We seek the shear strain between [0001] and [1-100] at which GaN (wurtzite) has a band gap of 1.855 eV, within 0.007 eV. The calculations use WC in GPAW. All structures had been relaxed with r2SCAN before this step. We can run the calculation at 0, +1.5, +3 and +4.5 %, and at no other setting.

At 0 %, the first run yields 1.887 eV.

An extreme setting was tried first. The value there is too high. Only one direction is left open. Setting +1.5 % is run next. It yields 1.854 eV.

That lies within the tolerance. The search took two runs.

An interpolation between the runs puts exactly 1.855 eV at about +1.45 %.